Our goal is a crystal with an electron affinity of 4.5 eV, within 0.2 eV, chosen from 15 films that contain oxygen. The calculations use LDA in CP2K 2026.2, and we run them for one candidate at a time. Earlier calculations give us the band gap of every candidate. These values are collected in the following table.

| candidate | crystal structure | film | band gap (eV) |
|---|---|---|---|
| VAlO4(100) | I-4m2 | 5.5 Å | 0.611 |
| LaYO3(11-20) | P3m1 | 5.7 Å | 2.500 |
| SnSO(001) | P2_13 | 8.6 Å | 0.626 |
| Zn5Cd3Hg2O10(11-20) | – | 8 Å, Hg at the surface | 1.027 |
| MgSnO3(0001) | R-3 | 9.4 Å | 3.107 |
| Al2O3(100) | C2/m | 22.7 Å | 4.430 |
| YPO4(110) | I4_1/amd | 9.7 Å | 4.774 |
| Bi2SeO2(101) | I4/mmm | 3.7 Å | 1.498 |
| LaCuO2(11-20) | R-3m | 5.8 Å | 1.619 |
| Ti2SO3(101) | – | 10 Å, S at the surface | 1.494 |
| Ti2SeO3(001) | – | 9 Å, Se at the surface | 1.508 |
| Ge3S2O4(101) | – | 7 Å, S at the surface | 1.107 |
| MgO(110) | zinc blende | 8.0 Å | 2.507 |
| Mg3Zn2O5(010) | Immm | 6.4 Å | 2.348 |
| MgZn2CdO4(11-20) | P3m1 | 4.9 Å | 1.572 |

Among films that contain oxygen, a larger band gap mostly goes together with a smaller electron affinity, as earlier results show. This gives us a useful hint for choosing the next candidate.

To begin, we calculate Ge3S2O4(101) and obtain an electron affinity of 5.2 eV. The result is above the target. Moving to a larger band gap leads to MgZn2CdO4(11-20), whose band gap is 1.572 eV. The calculation gives 4.5 eV. That is within the tolerance, which means we have found the crystal we wanted.